Matching a required mean nearest-neighbour distance within crystals of three elements

We calculate the mean nearest-neighbour distance of 10 crystals of three elements one by one with PBE in CP2K until one lands within 0.0200 Å of 2.6885 Å.

Each candidate's mean atomic mass is already known and appears below.

| candidate | structure | mean atomic mass (u) |
|---|---|---|
| Hf3SiO8 | C2/m | 58 |
| Zr2CoCu | Pm | 76 |
| Cu5PdSn2 | Pmm2 | 83 |
| AlCu2Ag | F-43m | 65 |
| Ni3Cu3Sn2 | Pm | 76 |
| AlCoCu | Pmmm | 50 |
| TaWSi2 | P4/mmm | 105 |
| Si5GeSn2 | Cm | 56 |
| Al4CuRh | Cmmm | 46 |
| NbMoN2 | P-6m2 | 54 |

Among crystals of three elements, those with a higher mean atomic mass mostly have a larger mean nearest-neighbour distance, according to earlier results. We use this to choose the next candidate. The search begins with Si5GeSn2. Its mean nearest-neighbour distance comes out at 2.4674 Å. The result falls short of the target. We move to a higher mean atomic mass and take Zr2CoCu (76 u), which yields 2.6635 Å. The value undershoots, so we select Cu5PdSn2, whose mean atomic mass of 83 u is higher. This gives 2.6759 Å. This crystal fits the target of 2.6885 Å, and the search stops here.